Finding the pressure that gives TiSi (Pnma) a target density

Task: find the pressure at which the density of TiSi (Pnma) reaches 4.36 g/cm³, within 0.01 g/cm³. Each run calculates the density with PET-OMat-S in UPET. Runs are possible only at 0, 2.5, 5 and 7.5 GPa.

A first run at 0 GPa yields 4.22 g/cm³.

The value is too low, and pressure raises the density. The next setting is therefore 5 GPa, with a result of 4.36 g/cm³.

The result lies within the tolerance of the target, and the search stops after two runs.